### The mean nearest-neighbour distance of InCuI4 (P-3m1) as a function of biaxial strain in the (0001) plane

The question is this. At which biaxial strain in the (0001) plane does the mean nearest-neighbour distance of InCuI4 (P-3m1) reach 2.9440 Å, within 0.0020 Å? We answer it with calculations using PBE+D3(BJ) in VASP. Not every setting can be computed. The runs are limited to -2.4, -1.2, 0, +1.2 and +2.4 %.

The search begins at 0 %, and this run gives 2.9333 Å. Here the result is too low. Since stretching a crystal usually moves its atoms apart, we can tell where to look rather than guess. The next run uses +1.2 %, and it yields 2.9443 Å. The result lies within the tolerance, so no further runs are needed.